Band gap as a criterion for choosing among crystals that contain gallium

The aim is to identify, among 12 crystals that contain gallium, a crystal with a band gap within 0.100 eV of 3.162 eV. The band gap is obtained with LDA in SIESTA for a single candidate at a time. These calculations start from structures that had been relaxed with PBEsol. As a guide, the table below gives the mean atomic mass, which is known for every candidate:

| candidate | structure | mean atomic mass (u) |
|---|---|---|
| Al2Ga3InN6 | P3m1 | 38.50 |
| ScVGaAs | Pmn2_1 | 60.14 |
| Ga5SbAs2P2 | Cm | 68.22 |
| GaB2AsN2 | P3m1 | 32.38 |
| HfGaCo | P-62m | 102.38 |
| Ga3AlN4 | P3m1 | 36.52 |
| AlGa4InAs6 | Cm | 72.52 |
| AlGaB2N4 | P3m1 | 21.79 |
| BaGaAg2 | R-3m | 105.70 |
| AlGa4As4P | Cm | 63.65 |
| Ga2Tl2Te3Se | Fmm2 | 126.25 |
| AlGa2P3 | P3m1 | 43.23 |

The selection is guided by a trend found earlier for crystals that contain gallium: those with a higher mean atomic mass tend to have a smaller band gap. The search begins with HfGaCo. Its band gap is calculated to be 0.000 eV. The value lies below the target. The search therefore turns to AlGaB2N4, whose mean atomic mass of 21.79 u is lower, and obtains 3.106 eV. Its value lies within the tolerance, and this crystal is accordingly the one that was sought. The search required two runs.